Searching crystals that contain nitrogen for a chosen transverse speed of sound

In this example we search 12 crystals that contain nitrogen for one with a transverse speed of sound of 8.51 km/s, within 0.20 km/s. Each candidate's transverse speed of sound is calculated in turn with GFN1-xTB in tblite. For every candidate we already know the mean atomic mass, as shown in the following table.

<table>
<tr><th>candidate</th><th>mean atomic mass (u)</th></tr>
<tr><td>B6AsP2N3 (P31m)</td><td>20</td></tr>
<tr><td>ZrSi5N8 (F-43m)</td><td>25</td></tr>
<tr><td>Si5SnN8 (F-43m)</td><td>27</td></tr>
<tr><td>AlB3PN3 (Cm)</td><td>17</td></tr>
<tr><td>Ti3CN2 (C2/m)</td><td>31</td></tr>
<tr><td>B4PN3 (P-43m)</td><td>15</td></tr>
<tr><td>AlIn3P3N (P3m1)</td><td>60</td></tr>
<tr><td>AlGa7As6N2 (R3)</td><td>62</td></tr>
<tr><td>Al6P5N (C222)</td><td>28</td></tr>
<tr><td>HfTiV2C2N2 (P4/mmm)</td><td>48</td></tr>
<tr><td>B2PN (I-42d)</td><td>17</td></tr>
<tr><td>B3P2N (Imm2)</td><td>18</td></tr>
</table>

Among crystals that contain nitrogen, a higher mean atomic mass has mostly gone with a lower transverse speed of sound in earlier results, and this helps us decide what to try next.

First, B6AsP2N3: the calculation gives 6.56 km/s. That falls short of the target, so we choose a candidate with a lower mean atomic mass, namely B4PN3 at 15 u. The calculation gives 8.58 km/s. This lies within the tolerance, so we have found our crystal after two runs.